## Finding the thickness of a film with (110) faces for a target density of states near the Fermi level in TiFe (CsCl type)

The workflow varies the thickness of a film with (110) faces for TiFe (CsCl type). It stops when the calculated density of states near the Fermi level is within 0.04 states/eV per atom of 0.57 states/eV per atom. All runs use PBEsol in FLEUR. The structures used here come from a prior relaxation with r2SCAN. Runs are possible only at the following settings: 4.1, 8.2, 12.4 and 16.5 Å.

The first run is at 4.1 Å. It gives 1.44 states/eV per atom.

The first run used the setting at one end of the range, and its value is too high. Only settings on one side of it remain. The next run uses 12.4 Å. It gives 0.72 states/eV per atom.

The last step went in the right direction but not far enough. The next run goes further, to 16.5 Å. It gives 0.57 states/eV per atom.

This meets the tolerance. The workflow ends the search.

All runs from this workflow are collected in the following table. They appear in the order of execution.

| thickness (Å) | DOS within 0.2 eV of the Fermi level (states/eV per atom) |
|---|---|
| 4.1 | 1.44 |
| 12.4 | 0.72 |
| 16.5 | 0.57 |